The lattice parameter a of KF (rock salt) was to be brought to 5.24 Å, within 0.02 Å, by choice of the pressure. The runs used PBE in ABINIT 10.8.3. Only the settings 0, 4, 8 and 12 GPa were available for the runs.

The search began at 0 GPa, which gave 5.42 Å.

The result up to this point was too high, and pressure usually shortens the lattice parameters. The search therefore went on with 8 GPa, which gave 5.10 Å.

From the last two runs, a linear estimate pointed to about 4.5 GPa. At 4 GPa, the nearest setting available, the result was 5.23 Å.

The result fell within the tolerance, and no further runs were needed.